We look for a lattice parameter a of 5.91 Å, within 0.04 Å, among 15 crystals of space group P-31c. The lattice parameter a is calculated with PBE+U in VASP 6.6.1, one candidate at a time. For each candidate we already know the mean atomic mass. The table lists it.

```
candidate,mean atomic mass (u)
GaTlNiF6,50
LiZnNiF6,27
FeAgHgF6,53
NdCoSeO6,42
NaCaCrF6,25
CaVCuF6,30
MgVCuF6,28
SrVCuF6,35
BaVCuF6,41
VAg5HgO6,68
YCrTeO6,40
VAgHgF6,53
CaFeAgF6,35
MnCrCuF6,32
TlCdFeF6,54
```

We can lean on earlier results for crystals of space group P-31c. In those, crystals with a higher mean atomic mass mostly had a larger lattice parameter a. The choice follows this trend.

1. Our first calculation is for FeAgHgF6. It gives 5.65 Å.
2. We are below the target. So we look for a higher mean atomic mass. VAg5HgO6, at 68 u, gives 5.91 Å.

VAg5HgO6 gives 5.91 Å. That meets the target of 5.91 Å. It took two runs.